The question addressed here is which of 12 crystals of space group Imm2 that contain phosphorus reaches a Young's modulus of 58.72 GPa, allowing a deviation of 5.00 GPa. Candidates were calculated singly with SevenNet-0 in SevenNet 0.13.0.

The table below gives, for each candidate, the formation energy obtained in earlier calculations.

```
candidate    formation energy (eV/atom)
Al3SbAsP                        -0.4117
Al2In3P5                        -0.3804
In3SbAsP                        -0.1645
AlGa3InP5                       -0.4195
Ga3SbAsP                        -0.2756
In3Sb2P                         -0.1224
Ta3AsP2                         -0.7469
Al3As2P                         -0.5468
Ga5As4P                         -0.3631
Ta3Nb3As2P4                     -0.7907
Al3AsP2                         -0.5990
GaIn2As2P                       -0.2616
```

The selection is guided by earlier results for crystals of space group Imm2 that contain phosphorus: in these, a higher formation energy mostly goes with a lower Young's modulus.

The value obtained for In3Sb2P, the starting candidate, is 33.80 GPa. The value lies below the target. GaIn2As2P, whose formation energy is lower at -0.2616 eV/atom, is therefore calculated next and gives 58.91 GPa. This is the crystal that was looked for, and the search concludes after two runs.